For ScAg (CsCl type), we look for the share of Ag replaced by Cu that brings the volume per atom to 17.26 Å³, allowing a tolerance of 0.10 Å³. Each run is a calculation with PET-OMAD-S in UPET. It is worth stating the constraint explicitly: the only settings available for runs are 0, 25, 50, 75 and 100 %.

The first calculation is done at 100 %. It gives 16.53 Å³. The first run used a setting at one end of the available range, and its value came out too low. Only settings on one side remain, so the next run uses 75 %. It gives 17.29 Å³. This result is within the tolerance, so the search is finished.